Finding the number of layers at which MoSe2 (P6_3/mmc) reaches a target band gap

This search targets a band gap of 1.012 eV (within 0.030 eV) for MoSe2 (P6_3/mmc) by varying the number of layers. All runs use LDA in FLEUR. The geometries come from an earlier relaxation with r2SCAN+D3(BJ), not from the method used for the properties. I could only run calculations at 1, 2, 3 and 5 layers, so the answer is restricted to these settings.

I start at 2 layers and obtain 1.159 eV. This is too high, and a single run does not show which direction to take, so I run a second calculation at 1 layer. It gives 1.477 eV. The last step went in the wrong direction, so I turn to 3 layers, on the other side. This gives 0.991 eV. This matches the target of 1.012 eV within the tolerance, so I stopped the search after three runs.